Calculations with r2SCAN in the unnamed code are used to locate the biaxial strain in the (0001) plane at which Ta3SiC2 (P6_3/mmc) has a density of 12.879 g/cm³, within 0.007 g/cm³. Calculations are available only at -1.5, -1, -0.5 and 0 %.

A first calculation at −1.5 % yields 13.008 g/cm³. So far the value is too high. It is known that stretching a crystal usually lowers its density. The next run accordingly used −1 % and obtained 12.980 g/cm³. The result approached the target but did not reach it. A further step to 0 % gives 12.874 g/cm³. With this result inside the tolerance, the search is complete.

The following table summarises every run discussed above, listed in the order of execution.

```
strain (%)  density (g/cm³)
−1.5                 13.008
−1                   12.980
0                    12.874
```